At which pressure does the lattice parameter a of Sr2Hf2TeO5 (I422) reach 5.773 Å, within 0.004 Å? This is determined by calculations with PET-MAD-S 1.6 in UPET. No settings other than 0, 2, 4 and 6 GPa can be run.

Run 1, at 2 GPa: 5.803 Å. Result so far: too high. It is known that pressure usually shortens the lattice parameters. Accordingly, 4 GPa was run next and gave 5.774 Å. The value is within the tolerance, and the search was stopped here, after two runs.